I want to find the pressure at which the mean nearest-neighbour distance of K2NaBiF6 (P4/mmm) reaches 2.3176 Å, within 0.0030 Å, using PET-OMAD-S calculations in UPET. My runs have to be done at one of 0, 1.5, 3 and 6 GPa.

Starting at 3 GPa, I get 2.2997 Å. The current value is too low, and pressure usually brings the atoms closer together. That points me to 1.5 GPa, which came out at 2.3159 Å. Good enough: the result is within tolerance, and I made two runs in total.